The task is to find the share of Ti replaced by Nb that gives TiB2 (P6/mmm) a lattice parameter c of 3.2719 Å, to within 0.0090 Å. The runs use PBEsol in VASP. Calculations are available only at the following settings: 0, 33.3, 66.7 and 100 %.

We start at 33.3 % and obtain 3.2219 Å. The result falls short of the target. A second run at 0 %, needed to find the direction, yields 3.1871 Å. The linear estimate from the last two runs is about 81 %. We take 66.7 %, the nearest setting available, and obtain 3.2441 Å. A straight line through the last two runs reaches the target at about 99 %. The nearest available setting is 100 %, which gives 3.2904 Å. No setting meets the tolerance. The target of 3.2719 Å lies between the results for the neighbouring settings 66.7 % and 100 %, but neither is close enough. The nearer one is 100 %, with 3.2904 Å. A straight line between the two results reaches the target at about 87 %.